## Target mean nearest-neighbour distance of Sn4Te2SeS (P2/m) and the corresponding biaxial strain in the (001) plane

This memo sets out a search for the biaxial strain in the (001) plane giving Sn4Te2SeS (P2/m) a mean nearest-neighbour distance of 3.0366 Å within 0.0030 Å, using PBE calculations in GPAW. The settings that can be calculated are -3, -1.5, 0, +1.5 and +3 %. Values in between cannot be run.

At 0 % the result is 3.0261 Å. It is known that stretching a crystal usually moves its atoms apart. As the present value is too low, the next run uses +3 %, which returns 3.0513 Å. A straight line through the last two runs reaches the target at about +1.2 %. The nearest available setting is +1.5 %, which gives 3.0386 Å. That lies within tolerance, and no further runs are needed.